The target is a density of 7.00 g/cm³ for GaSn (I-4m2), within 0.02 g/cm³. The setting to vary is the share of Ga replaced by In. Each run uses r2SCAN in the unnamed code. The available settings are 0, 33.3, 66.7 and 100 %, and no others.

First run: 0 %. Result: 6.77 g/cm³.

The first run sat at an end of the range. Its value was too low. So only the settings on one side are left. We try 66.7 % next and get 6.99 g/cm³.

This meets the target 7.00 g/cm³. No further runs are needed.